The aim here is to find the biaxial strain in the (0001) plane at which Si (P6_3/mmc) has a minimum direct gap of 0.992 eV to within 0.020 eV. We address this with SCC-DFTB in DFTB+ 25.1. Runs are available at 0, +1, +2 and +3 % and at no other settings.

At +3 %, the starting point, the result is 0.797 eV. Because the first run was already at a limit of the range and came out too low, the remaining choices all fall on one side. +1 % was next in line and produced 1.138 eV. From a straight line through the last pair of results, the target should be reached near +1.9 %. The nearest setting available to us is +2 %, and it yields 0.992 eV. This is close enough to 0.992 eV to satisfy the tolerance, and the search stops at this point.